Finding the share of Te replaced by S that gives Cd4Te3Se (Amm2) the wanted Debye temperature

We want the share of Te replaced by S at which Cd4Te3Se (Amm2) has a Debye temperature of 260 K, within 5 K. The calculations for this are done with Stillinger-Weber in LAMMPS. One practical point before we go on: calculations can be done only at 0, 33.3, 66.7 and 100 %.

Our first run is at 33.3 %. It gives 226 K. The result is too low, but a single run does not show which way to move. A second run at 0 % gives 202 K. Following a straight line through the last two runs, the target should be at about 80 %. So we try 66.7 %, the nearest available setting, and get 262 K. That is close enough to the target of 260 K, so the search stops here after three runs.